Using DD-RSH-CAM in VASP, candidates among 9 crystals that contain silver are calculated one by one until one has a band gap within 0.100 eV of 1.038 eV. All structures come from an earlier relaxation with HSE06, a different method. The table gives the known mean atomic mass of the candidates:

| candidate | mean atomic mass (u) |
|---|---|
| Zn2AlAgSe4 (I-42m) | 72.69 |
| AgInTe2 (I-42d) | 119.47 |
| NbAg3Te3Se (Ima2) | 109.79 |
| Ag2WO4 (spinel) | 66.23 |
| AlAgS2 (I-42d) | 49.74 |
| AgBF4 (Cmcm) | 32.45 |
| AlAgSe2 (I-42d) | 73.20 |
| Ag4WMoO8 (F-43m) | 59.95 |
| AgGaS2 (P3m1) | 60.43 |

For crystals that contain silver, earlier results suggest that a higher mean atomic mass mostly comes with a smaller band gap. The candidates are picked with this in mind. For AgBF4, the first candidate, the calculation gives 9.847 eV. That is too high, so a crystal with a higher mean atomic mass comes next: AgInTe2, with a mean atomic mass of 119.47 u. It gives 1.089 eV. Match found. The search is complete after two runs.